The question is which pressure brings the mean nearest-neighbour distance of KLaS2 (R-3m) to 2.905 Å within 0.004 Å. I calculate this with PBEsol in SIESTA. I could only run the calculations at 0, 1.5, 3 and 4.5 GPa.

The first run, at 0 GPa, gives 2.978 Å. The last result was too high. Since pressure usually brings the atoms closer together, the target lies toward 3 GPa, and that run gave 2.925 Å.

From a straight line through the last two points, the target should lie at about 4.1 GPa. The closest setting I can use is 4.5 GPa, and it gives 2.905 Å. This result is within the tolerance, which ends the search after three runs.